Control of the transverse strain of La3TiAl2O9 (P4/mmm) by the strain along [110] under uniaxial stress

The transverse strain of La3TiAl2O9 (P4/mmm) should reach -0.53 %, within 0.05 %. The strain along [110] under uniaxial stress needed for this is found from PBE calculations in VASP. Calculations are available only at the following settings: -2, -1, +1 and +2 %.

Starting at +1 %, the value comes out as -0.27 %.
The result is too high, and because a crystal that is stretched in one direction usually shrinks across it, the next setting is +2 %. It yields -0.53 %.
The target of -0.53 % is thus met within the tolerance, and the search stops here.